Goal: a density of states near the Fermi level of 0.15 states/eV per atom ± 0.02 states/eV per atom among 16 crystals that contain phosphorus. Candidates are calculated one by one (TPSS, VASP 6.6.1).

Earlier calculations give the volume per atom of each candidate:

```
candidate             volume per atom (Å³)
FeNiP (P-62m)                         10.7
CaZrP2 (R-3m)                         21.2
InIrP (half-Heusler)                  18.8
TiP (rock salt)                       15.4
SrCo2P2 (I4/mmm)                      16.4
CaYPS (P4/mmm)                        23.0
GaP (NiAs type)                       17.1
Al3SbPN (P3m1)                        19.2
BaTaPO2 (P4/mmm)                      17.3
TaNbP2 (P4/mmm)                       16.1
PdPtP (P-62m)                         14.7
MnNiP (P-62m)                         11.1
GaP (rock salt)                       16.9
MgHg2AsP (P3m1)                       22.1
ScP (rock salt)                       18.7
InBAsP (Pmm2)                         19.1
```

Among crystals that contain phosphorus, a larger volume per atom has mostly gone with a lower density of states near the Fermi level in earlier results, and the choice follows this.

Start with CaYPS: 0.02 states/eV per atom.

Below the target, so a smaller volume per atom is needed: CaZrP2, at 21.2 Å³, gives 0.15 states/eV per atom.

This matches 0.15 states/eV per atom within the tolerance, so this crystal is the one looked for.